Searching crystals of three elements for a crystal with a given elastic constant C33

Our aim is a crystal with an elastic constant C33 of 484 GPa, within 10 GPa, among 11 crystals of three elements. We calculate candidates one after the other with MACE-MPA-0 in MACE 0.3.16.

Earlier calculations provide the mean nearest-neighbour distance of each candidate, listed below.

```
candidate          mean nearest-neighbour distance (Å)
ZrFe6Si6 (P6/mmm)                                2.399
Sc5GaN6 (P-3m1)                                  2.222
Y4P2S3 (P-6m2)                                   2.737
InBN2 (R3m)                                      1.709
Ti4NbN5 (I4/mmm)                                 2.088
Pb6Te5Se (P-3m1)                                 3.244
Zr2HfN3 (P-3m1)                                  2.269
HfCo3C2 (P6/mmm)                                 2.115
AlB2N3 (I-4m2)                                   1.655
TiNbO4 (P-42_1m)                                 2.012
MgZnS2 (R3m)                                     2.384
```

For crystals of three elements, earlier results show that the elastic constant C33 mostly falls as the mean nearest-neighbour distance rises, with a larger mean nearest-neighbour distance giving a lower elastic constant C33. This steers the search.

1. The first candidate is Y4P2S3, and its elastic constant C33 comes out at 118 GPa.
2. The last value lies below the target, so the next candidate needs a smaller mean nearest-neighbour distance. We choose InBN2 (1.709 Å), which gives 415 GPa.
3. Too low. We therefore turn to AlB2N3, whose mean nearest-neighbour distance is smaller at 1.655 Å, and obtain 480 GPa.

The result identifies this crystal as the one sought, which completes the search.